Adjusting biaxial strain in the (0001) plane to reach a target band gap in BaTiO3 (R3m)

This search looks for the biaxial strain in the (0001) plane that brings the band gap of BaTiO3 (R3m) to 2.41 eV within 0.03 eV. All runs use PBE in VASP. The available settings are -3, -1.5, 0, +1.5 and +3 %, and runs at settings in between are not possible.

The search begins at +3 %, which gives 2.68 eV. Starting from an end setting gave a result that is too high. The search therefore proceeds in the one direction left open, to 0 %, where the result is 2.57 eV. From the last two runs, a straight line puts the target at about -4.4 %. Closest to that is -3 %, with a result of 2.33 eV. Next, -1.5 % is chosen as the setting nearest to -2.0 %, where a straight line through the last two runs meets the target. It gives 2.47 eV. At this point the search stops with no setting inside the tolerance. For the neighbours -3 % and -1.5 % the results enclose 2.41 eV, and the nearer one is -1.5 %, with 2.47 eV. Drawing a straight line between the two results gives about -2.1 % for the target.